The aim was to find the strain along [001] under uniaxial stress for which the volume per atom of Ba2LaCu3O7 (Pmmm) equals 13.65 Å³ to within 0.01 Å³. To this end, PET-MAD-S 1.6 calculations were run with UPET 0.3.1. No runs can be carried out except at -3, -2, -1 and 0 %.

At −2 %, a value of 13.57 Å³ was obtained in the first run. So far the result is too low. It is known that stretching a crystal usually gives it more volume. Accordingly, 0 % is chosen as the next setting, and 13.72 Å³ is obtained. According to a straight line through the last two runs, the target lies at about −0.9 %. The closest setting available, −1 %, gave 13.65 Å³. The target of 13.65 Å³ is thus met within the tolerance, and the search is ended after three runs.